The aim is to locate the strain along [100] under uniaxial stress for which the volume per atom of AlGa2N3 (Immm) comes to 8.861 Å³ within 0.010 Å³, using LDA in CP2K 2026.2. Keep in mind that the available settings are limited to -3, -2, -1 and 0 %.

Starting at 0 %, the calculation yields 8.892 Å³. The value so far is too high, and since stretching a crystal usually gives it more volume, the next setting to try is -2 %, which gives 8.785 Å³. From a straight line through the last two runs, the target should be met at around -0.6 %. The closest setting is -1 %, and it gives 8.838 Å³. The search ends without a match. Between -1 % and 0 %, two adjacent settings, the result passes through 8.861 Å³, but neither falls within the tolerance. The nearer of the two is -1 %, giving 8.838 Å³, and a linear estimate places the target near -0.6 %.